We want to find the biaxial strain in the (0001) plane at which MgZnO2 (P3m1) has a mean nearest-neighbour distance of 2.0111 Å, give or take 0.0010 Å. The runs use PBE in VASP. Calculations are possible at 0, +0.8, +1.6 and +2.4 %, and at no other settings.

To begin, we calculate at +2.4 %. The result is 2.0138 Å. We know that stretching a crystal usually moves its atoms apart. With the current value too high, the workflow steps to +1.6 % and obtains 2.0078 Å. Between +1.6 % and +2.4 %, two adjacent settings, the result crosses 2.0111 Å, but neither lands within the tolerance. The nearest result is 2.0138 Å, from +2.4 %. Interpolating linearly between them gives an estimate of about +2.04 %.